## MgSiO3 (R-3): adjusting pressure to reach a given Young's modulus

This entry determines, by PET-OMAD-S calculations in UPET, the pressure at which MgSiO3 (R-3) attains a Young's modulus of 331.56 GPa within 3.00 GPa. For this question I am restricted to runs at 0, 3, 6, 9 and 12 GPa.

The run at 6 GPa comes first and gives 336.56 GPa. This lies too high, but from one point I cannot tell which way the setting should move. A second run at 3 GPa gives 323.46 GPa. I end the search without a match. Between 3 GPa and 6 GPa, two neighbouring settings, the result passes 331.56 GPa, yet both fall outside the tolerance. Of the two, 6 GPa comes closest with 336.56 GPa. Interpolating linearly, I place the target at about 4.9 GPa.